Screening crystals that contain tin for a target Debye temperature

Target: a Debye temperature of 278 K, within 10 K, among 10 crystals that contain tin. Each candidate is calculated separately with PET-OMAD-S in UPET.

Earlier calculations give the volume per atom of every candidate, listed below.

```
candidate            volume per atom (Å³)
Ge2SnPbBi4Te10 (P1)                  32.6
GeSn2Pb (P3m1)                       33.1
Mg2SiSnN4 (Pc)                       12.2
CsSnP (P6_3mc)                       32.4
Ge4SnPb4C (R3m)                      28.3
ZnAg2SnS4 (I-42m)                    22.3
Si5Ge3Sn2 (R3m)                      23.2
BeSnP2 (I-42d)                       19.5
SiSn7 (P3m1)                         32.7
InCuSn (P4mm)                        20.4
```

For crystals that contain tin, previous results show the Debye temperature is mostly lower where the volume per atom is larger. We use this to pick the next candidate. I started with Ge2SnPbBi4Te10, which gives a Debye temperature of 156 K. That's too low, so next is a crystal with a smaller volume per atom: Ge4SnPb4C, at 28.3 Å³. It gives 172 K. The result is below the target, so the next candidate should have a smaller volume per atom. Si5Ge3Sn2 has 23.2 Å³ and comes out at 308 K. Nothing found after three runs. The goal was 278 K, and the results point to a volume per atom somewhere between 23.2 Å³ and 28.3 Å³. No candidate left to try sits in that range. The nearest value came from Si5Ge3Sn2, with 308 K.